# Which of the crystals of space group P2_1/m has the wanted band gap

I wanted one of 14 crystals of space group P2_1/m with a band gap of 0.904 eV, within 0.100 eV. The candidates were calculated one by one with HSE06@PBE in GPAW. The structures themselves come from an earlier relaxation with rev-vdW-DF2, not with the method used here. Known mean atomic mass for all candidates:

```
candidate  mean atomic mass (u)
PbSeO3                       67
Cd3SO6                       47
GeBiSbTe4                   131
GeSnTeSe                     99
PdSeO3                       47
GeSnTe2                     112
MoO3                         36
SnPb2O3                      97
TlGeF3                       67
Sn2PbO3                      82
Ca3SO6                       25
SrSnO2                       60
MoSnO5                       42
Pb3SO6                       75
```

Among crystals of space group P2_1/m, the earlier data show mean atomic mass and band gap mostly moving in opposite directions: a higher mean atomic mass usually means a smaller band gap. The choice of candidates follows that.

The first candidate is MoO3, and its band gap comes out at 3.350 eV.

Since the result is above the target, I picked a crystal with a higher mean atomic mass, Pb3SO6 with 75 u, and got 3.793 eV.

Pb3SO6 went in the opposite direction to what the mean atomic mass suggested, so the mean atomic mass is only a rough guide. Since the result is above the target, I picked a crystal with a higher mean atomic mass, GeBiSbTe4 with 131 u, and got 0.669 eV.

That's below the target. Next is GeSnTe2, whose mean atomic mass is lower at 112 u, and it gives 0.395 eV.

GeSnTe2 went in the opposite direction to what the mean atomic mass suggested, so the mean atomic mass is only a rough guide. Since the result is below the target, I picked a crystal with a lower mean atomic mass, GeSnTeSe with 99 u, and got 0.841 eV.

It's within the tolerance, so this is the one. Total: five runs.